We want to find, among 13 crystals that contain titanium, one with a density of 11.27 g/cm³, give or take 0.30 g/cm³. Candidates are calculated one after another with PET-OMAD-S in UPET 0.3.1. The mean atomic mass of all candidates is already available, as shown in the following table.

| candidate | structure | mean atomic mass (u) |
|---|---|---|
| TiRu6Mo | P4/mmm | 94 |
| TiAlAgIr | F-43m | 94 |
| TiSi2 | Immm | 35 |
| TiNbMo2Si8 | Pm | 46 |
| TiTaW | Imma | 138 |
| TiNbWSi6 | P2 | 55 |
| Ti3W | R-3m | 82 |
| Ti5SiB2 | I4/mcm | 36 |
| Ti2P4Se | P-6m2 | 43 |
| Zr2TiTaSi8 | Amm2 | 53 |
| Hf2TiNb2N5 | I4mm | 66 |
| ZrTiPb2O6 | P4/mmm | 65 |
| TiVCN | P4/mmm | 31 |

The choice is guided by earlier results for crystals that contain titanium, in which candidates with a higher mean atomic mass mostly have a higher density. The first candidate is Ti2P4Se, and its density comes out as 3.22 g/cm³. The result is too low. Choosing a higher mean atomic mass, we take TiTaW, whose mean atomic mass is 138 u, and get 13.72 g/cm³. This is above the target, so we move to a crystal with a lower mean atomic mass, namely TiRu6Mo (94 u), which gives 11.29 g/cm³. That matches the target of 11.27 g/cm³, and the search stops after three runs.